Here I determine, with ADP calculations in LAMMPS 22 Jul 2025, the pressure at which Ni (fcc) has a density of 9.20 g/cm³ within 0.03 g/cm³. The available settings are 0, 3, 6 and 12 GPa, and I have no runs between them.

At 0 GPa, the first result is 8.94 g/cm³.

The last result was too low. Since pressure raises the density, the target lies toward 6 GPa, and that run gave 9.22 g/cm³.

This is within the tolerance, so I stopped after two runs.

Exactly 9.20 g/cm³ would correspond to about 5.57 GPa, interpolated between the runs.